**A screen of crystals of space group I-4 that contain phosphorus for a chosen band gap**

To find which of 10 crystals of space group I-4 that contain phosphorus reaches a band gap of 0.631 eV within 0.100 eV, the candidates are calculated in turn with HSE06 in VASP 6.6.1. The calculations start from structures that were relaxed earlier with r2SCAN.

For all candidates, the mean atomic mass is available before the search begins. The values are as follows.

| candidate | mean atomic mass (u) |
|---|---|
| AlPSe4 | 62.31 |
| CuAu2PS4 | 77.09 |
| Na2CuPS4 | 33.59 |
| Hg2GeSnP4 | 89.55 |
| CuAg2PS4 | 54.81 |
| Mg2SiGeP4 | 34.15 |
| Ga4As2PN | 59.21 |
| Cu2GeSnP4 | 55.29 |
| AlPS4 | 31.03 |
| AlPO4 | 20.33 |

Earlier results for crystals of space group I-4 that contain phosphorus show that those with a higher mean atomic mass mostly have a smaller band gap. The next candidate is chosen with this in mind.

1. Starting with Na2CuPS4, the calculated band gap is 3.416 eV.
2. To bring the value down, the next candidate should have a higher mean atomic mass. The choice is AlPSe4, at 62.31 u, which gives 2.332 eV.
3. The last result exceeds the target, so CuAu2PS4 is calculated next, with a higher mean atomic mass of 77.09 u. It gives 1.368 eV.
4. By a straight line through the two latest results, the target lies near a mean atomic mass of 88.39 u. So next is Hg2GeSnP4, at 89.55 u: 0.620 eV.

This value matches 0.631 eV within the tolerance, so this crystal is the one that was looked for.